Matching the mean nearest-neighbour distance of NiIrSi2 (Pmn2_1) to a target through the biaxial strain in the (001) plane

Question: which biaxial strain in the (001) plane gives NiIrSi2 (Pmn2_1) a mean nearest-neighbour distance of 2.3366 Å, to within 0.0020 Å? Runs with VASP at the PBEsol level settle it. The possible settings are -3, -1.5, 0, +1.5 and +3 %, and no others.

The first run, at +1.5 %, gives 2.3560 Å. The value so far is too high. Since stretching a crystal usually moves its atoms apart, the next setting is 0 %, which gives 2.3468 Å. A linear estimate from the last two runs puts the target at about −1.7 %, so we run the closest setting, −1.5 %, and get 2.3378 Å. The target, 2.3366 Å, is met within tolerance, and the search ends.